Calculations with HSE06 in VASP locate the biaxial strain in the (001) plane that brings the band gap of SiCN2 (Pmn2_1) to 2.91 eV, within 0.01 eV. Before these calculations, the structures were relaxed with r2SCAN. The computed data cover only the settings 0, +1, +2 and +3 %.

The search starts at 0 %, with 2.78 eV. With the first run at the end of the range already too low, the remaining candidates lie on one side. Of these, +2 % comes next and gives 2.84 eV. The last step went the right way but not far enough, so +3 % is next, giving 2.91 eV. This is within the tolerance of the target, and the search ends.